Reaching a target lattice parameter a for Ni2HgSi (P4/mmm) by adjusting the pressure

Here is our question. At which pressure does the lattice parameter a of Ni2HgSi (P4/mmm) reach 2.815 Å, within 0.004 Å? We answer it with PBE calculations in GPAW 26.7.0. Keep in mind that only a few settings are available. They are 0, 4, 8, 12 and 16 GPa.

Let us start with 0 GPa. The result is 2.854 Å.

The current value is too high. Here the physics helps, since pressure usually shortens the lattice parameters. The next setting is therefore 8 GPa. It gives 2.815 Å.

The result is close enough to the target of 2.815 Å. We can stop the search now.